Which of the films with (110) faces meets a target ionisation energy

Among 11 films with (110) faces, which one reaches an ionisation energy of 8.228 eV, within 0.100 eV? Calculations with r2SCAN in VASP go through them one at a time. Before these calculations, the crystal structures were relaxed with PBE.

Here is the band gap for each candidate, taken from earlier calculations.

```
candidate	crystal structure	film	band gap (eV)
SiC(110)	zinc blende	14.0 Å, H-capped	2.05
AlP(110)	zinc blende	5.8 Å	0.67
HfPtSe2S2(110)	Imm2	15.8 Å	0.40
AgInTe2(110)	I-42d	7.0 Å	1.34
PbSe(110)	rock salt	11.0 Å	0.34
Si4SO7(110)	–	12 Å, S at the surface	3.56
Na2Te(110)	–	8 Å, Na at the surface	2.39
Si(110)	diamond	9.7 Å, H-capped	1.30
HfSiO4(110)	I4_1/amd	7.0 Å	4.74
K2SiF6(110)	–	12 Å, F at the surface	7.78
Mg4SnPb(110)	–	10 Å, Sn at the surface	0.33
```

Earlier results for films with (110) faces show that those with a larger band gap mostly have a higher ionisation energy, which helps guide the choice.

We start with Mg4SnPb(110). Its ionisation energy comes out at 3.718 eV. The result is below the target. Moving to a larger band gap, we try HfSiO4(110) (4.74 eV), which gives 8.223 eV. This crystal meets the target, so the search is done.